Among 12 crystals that contain palladium, the search is for one with a longitudinal speed of sound of 3.62 km/s within 0.05 km/s, using EAM calculations in LAMMPS 22 Jul 2025, one candidate at a time. Earlier calculations give the volume per atom of each candidate, as listed below.

```
candidate   structure  volume per atom (Å³)
Ni2Pd           P-6m2                12.536
Pd4W             I4/m                15.551
Au2PdPt          P2/m                15.821
Fe5Co4Pd         P4/m                11.684
FeNiPdPt          R3m                13.078
CoPd3      Cu3Au type                13.961
Co3Ni2Pd5        P3m1                13.166
Ni3Pd2           C2/m                12.719
TiPdPt2          P4mm                15.565
Co5Pd2           C2/m                12.357
Ni3Pd            R-3m                12.100
NiPd        NiAs type                13.213
```

In earlier results for crystals that contain palladium, the longitudinal speed of sound is mostly lower where the volume per atom is larger. This is used to choose the next candidate.

1. A first calculation, for FeNiPdPt, yields a longitudinal speed of sound of 4.37 km/s.
2. This is too high, so a crystal with a larger volume per atom is next: Pd4W, with 15.551 Å³. It gives 3.98 km/s.
3. Too high. Next comes Au2PdPt, whose volume per atom is larger, at 15.821 Å³, and its result is 3.62 km/s.

With this result, the crystal sought has been found.